Task: find the biaxial strain in the (0001) plane at which Zr2Ti2CN3 (R-3m) has a mean nearest-neighbour distance of 2.2199 Å (tolerance 0.0010 Å). Calculations are run with r2SCAN in VASP. Only the settings -0.75, 0, +0.75 and +1.5 % are available for calculation.

The first run is made at 0 %. Result: 2.2130 Å. Result so far: too low. It is known that stretching a crystal usually moves its atoms apart. Accordingly, +0.75 % was run next and gave 2.2200 Å. This is within the tolerance, and the search ends. Interpolation between the runs puts the exact value of 2.2199 Å at about +0.739 %.